Which of 11 crystals that contain thallium reaches a longitudinal speed of sound of 2.91 km/s, within 0.08 km/s? To answer this, the longitudinal speed of sound is computed with PET-OMat-S in UPET for one candidate at a time. The table below lists the mean nearest-neighbour distance of each candidate, as known from earlier calculations.

| candidate | structure | mean nearest-neighbour distance (Å) |
|---|---|---|
| AlTlAsP | Pmm2 | 2.492 |
| LiTl2Bi3Se6 | C2/m | 2.979 |
| TlCl | rock salt | 3.262 |
| TlMo3N | Pm-3m | 2.271 |
| Nd2Zn3Tl3 | Pmmm | 3.164 |
| VTlC2 | R3m | 1.981 |
| AlTlAg2S4 | I-4 | 2.394 |
| ZnTlAsSe | R3m | 2.557 |
| GaTlSeS | P4/mmm | 2.790 |
| LuTlSe2 | R-3m | 2.960 |
| Rb2GaTlCl6 | P4/mmm | 2.817 |

Among crystals that contain thallium, earlier results show that those with a larger mean nearest-neighbour distance mostly have a lower longitudinal speed of sound. This guides the choice of the next candidate.

The first calculation, for GaTlSeS, yields 3.17 km/s.

With the last result too high, LuTlSe2 is chosen next for its larger mean nearest-neighbour distance of 2.960 Å. Its calculation gives 3.04 km/s.

A straight line through the last two results puts the target at a mean nearest-neighbour distance of about 3.130 Å. Of the remaining candidates, Nd2Zn3Tl3 comes closest with 3.164 Å, and it gives 2.92 km/s.

This crystal satisfies the target within the tolerance, which ends the search after three runs.